### Screening crystals that contain arsenic by longitudinal speed of sound

Which of 11 crystals that contain arsenic has a longitudinal speed of sound of 5.437 km/s, within 0.090 km/s? The longitudinal speed of sound is calculated for one candidate at a time with PET-MAD-S 1.6 in UPET 0.3.1.

The table below lists the mean atomic mass of each candidate, which is already known.

```
candidate	structure	mean atomic mass (u)
Ga3AlAs4	P-4m2	67.0
Ga6Sb3AsP2	Pm	76.7
Al4As3P	Cm	45.5
Al3In2Sb2As3	Cm	77.9
GaIn2Sb2As	Imm2	103.0
Al2Ga2SbAsP2	Pm	56.5
Al3Ga2AsP4	R3m	41.9
Ga3In4As7	C2	85.2
Al5As4P	R3m	46.6
TaWMoAs3	Amm2	114.3
Sr2Ag2SbAs	P-6m2	97.9
```

Among crystals that contain arsenic, a higher mean atomic mass mostly goes with a lower longitudinal speed of sound, as earlier results show. We use this to choose among the candidates.

The first candidate is Al4As3P. Its longitudinal speed of sound comes out as 6.102 km/s. This is too high, so the next candidate should have a higher mean atomic mass. We take Ga3AlAs4, whose mean atomic mass is 67.0 u. It gives 4.931 km/s. From the last two results, a straight line points to a mean atomic mass near 57.7 u. Al2Ga2SbAsP2 is nearest among those left, with 56.5 u, and gives 5.401 km/s. This crystal meets the target of 5.437 km/s within the tolerance. The search ends here, after three runs.